Locating a crystal with a given Debye temperature among crystals that contain potassium

For 9 crystals that contain potassium, a Debye temperature of 503.4 K is sought, within 5.0 K. One candidate at a time is calculated, using PBEsol in VASP. For each candidate, volume per atom has already been calculated. The results are given in the table.

```
candidate           volume per atom (Å³)
K2AgAs (Cmcm)                       29.0
KHCl2 (I4/mcm)                      23.1
K4H3F (Pm-3m)                       20.8
Cs3KCl4 (Pm-3m)                     39.1
K3IO (Pm-3m)                        29.2
CsK2La3S6 (C2/m)                    29.6
RbKMg2F6 (Fm-3m)                    13.0
Cs2KLa3S6 (C2/m)                    30.7
K2Na2AsCl (Pmn2_1)                  29.5
```

Among crystals that contain potassium, a larger volume per atom has mostly been found together with a lower Debye temperature. The choice of candidates is guided by this. The first choice is KHCl2, with a result of 240.8 K. The result is too low. A smaller volume per atom is therefore sought. RbKMg2F6 is chosen (13.0 Å³), and it gives 503.8 K. With this crystal, the search is complete after two runs.